The question is which of 13 crystals of space group I4/mmm that contain silicon has a longitudinal speed of sound of 4.85 km/s, within 0.10 km/s. The longitudinal speed of sound is calculated for one candidate at a time, with PBEsol in VASP 6.6.1.

The mean atomic mass of all candidates is already available. It is listed below.

| candidate | mean atomic mass (u) |
|---|---|
| HfCo2Si2 | 70.51 |
| CrSi2 | 36.06 |
| LaCo2Si2 | 62.59 |
| SrCu2Si2 | 54.18 |
| YRu2Si2 | 69.44 |
| LuCu2Si2 | 71.65 |
| LuPd2Si2 | 88.80 |
| ZrFe2Si2 | 51.82 |
| YPd2Si2 | 71.58 |
| YNi2Si2 | 52.49 |
| ScCo2Si2 | 43.80 |
| LaOs2Si2 | 115.11 |
| CaPd2Si2 | 61.82 |

Earlier results for crystals of space group I4/mmm that contain silicon help here. In them, mean atomic mass and longitudinal speed of sound mostly move in opposite directions. The choice of candidate follows from this.

1. We start with HfCo2Si2. The calculation gives 6.31 km/s.
2. This result is too high. A crystal with a higher mean atomic mass is tried next. That is LuPd2Si2, with a mean atomic mass of 88.80 u. It gives 4.90 km/s.

The result lies within the tolerance. So this is the crystal sought.